**Screening crystals of space group P3m1 by maximum zone-centre phonon frequency without LO shift**

Target: maximum zone-centre phonon frequency without LO shift of 1104 cm⁻¹ ± 30 cm⁻¹ among 12 crystals of space group P3m1. Candidates are calculated one by one with PBE in VASP. From earlier calculations, the volume per atom of each candidate is known:

```
candidate   volume per atom (Å³)
TiSi5C6                   10.930
MgCdTe2                   35.368
K2Ge2SbP                  29.541
CdPbTe2                   41.943
CuAgBr2                   26.978
Si3PbC4                   12.336
Mg2ZnCdS4                 23.061
Al4As3P                   22.840
MgZn2GeO4                 13.337
AlGa2Sb2As                28.039
InBN2                     10.737
Al4Sb3As                  28.526
```

Earlier results for crystals of space group P3m1 show that those with a larger volume per atom mostly have a lower maximum zone-centre phonon frequency without LO shift. This guides the choice of the next candidate.

1. The first candidate is Si3PbC4. Its maximum zone-centre phonon frequency without LO shift comes out as 886 cm⁻¹.
2. Too low. InBN2, whose volume per atom is 10.737 Å³, is smaller in volume per atom and gives 1121 cm⁻¹.

This crystal matches the target within the tolerance, which ends the search after two runs.